This section describes a search over 10 crystals that contain platinum. The target is a maximum zone-centre phonon frequency without LO shift of 222 cm⁻¹, with a tolerance of 8 cm⁻¹, and each maximum zone-centre phonon frequency without LO shift is computed with PET-OMat-S in UPET 0.3.1, one candidate at a time. Each candidate's mean atomic mass is already available and is shown in the table.

| candidate | mean atomic mass (u) |
|---|---|
| Mg2PtPb (P6_3/mmc) | 112.72 |
| Fe3Co3Pt2 (P-4m2) | 91.81 |
| Fe4Ni2Pt (R-3m) | 76.55 |
| Fe6CoPt (R-3m) | 73.64 |
| CoPt (P4/mmm) | 127.01 |
| Co2Pt2Si3Ge (Pm) | 83.11 |
| CoNi6Pt (Pmm2) | 75.77 |
| CaZrPt4 (F-43m) | 151.94 |
| Ga2Pt3Sb2 (C2/m) | 138.32 |
| Pd2PtRuSi4 (Pm) | 77.67 |

In crystals that contain platinum, as earlier results show, the maximum zone-centre phonon frequency without LO shift mostly decreases as the mean atomic mass becomes higher. This served as our guide in the search. For Fe4Ni2Pt, the first candidate, the calculated maximum zone-centre phonon frequency without LO shift is 286 cm⁻¹. To bring the value down, we take Mg2PtPb, which has a higher mean atomic mass (112.72 u). This gives 286 cm⁻¹. Since the value is too high, the next choice is Ga2Pt3Sb2, with a higher mean atomic mass of 138.32 u. Its result is 193 cm⁻¹. A linear estimate from the last two results gives a mean atomic mass of about 130.34 u. The closest remaining candidate is CoPt, at 127.01 u. It gives 206 cm⁻¹. After four runs, the search ends without a match. The results so far and the rule that guided the search both point to a wanted crystal with a mean atomic mass between 112.72 u and 127.01 u, but none of the candidates not yet tried falls in that range. The closest result was that of CoPt, at 206 cm⁻¹.